### Finding the biaxial strain in the (0001) plane at which Si3Ge (P3m1) reaches a target volume per atom

The volume per atom of Si3Ge (P3m1) should come to 20.149 Å³, within 0.050 Å³. Calculations in GPAW 26.7.0 with r2SCAN show at which biaxial strain in the (0001) plane this happens. Runs are possible only at -3, -2, -1 and 0 %.

The first try uses 0 % and yields 20.817 Å³.

With the value too high, the search turns to -1 %, because stretching a crystal usually gives it more volume. The run gives 20.465 Å³.

The last two runs, joined by a straight line, point to about -1.9 %. The next run, at -2 %, the nearest available setting, gives 20.121 Å³.

With this result inside the tolerance, the search ends. It takes three runs in all.